For LaNiBN (P4/nmm), the question is which biaxial strain in the (110) plane brings the mean nearest-neighbour distance to 1.906 Å, within 0.001 Å. Runs with PBEsol in the unnamed plane-wave code settle it. Calculations are available only at the following settings: 0, +0.8, +1.6 and +2.4 %.

The first run, at 0 %, gives 1.880 Å. The value so far is too low. Since stretching a crystal usually moves its atoms apart, the next setting lies on the side that corrects this, and it is +1.6 %. It gives 1.897 Å.

The last two runs, joined by a straight line, point to roughly +2.45 %. At +2.4 %, the nearest available setting, the result is 1.906 Å. This lies within the tolerance of the target, so the search ends after three runs.

Taken together, the runs just described form the sequence shown in the table below.

```
strain (%)  mean nearest-neighbour distance (Å)
0                                         1.880
1.6                                       1.897
2.4                                       1.906
```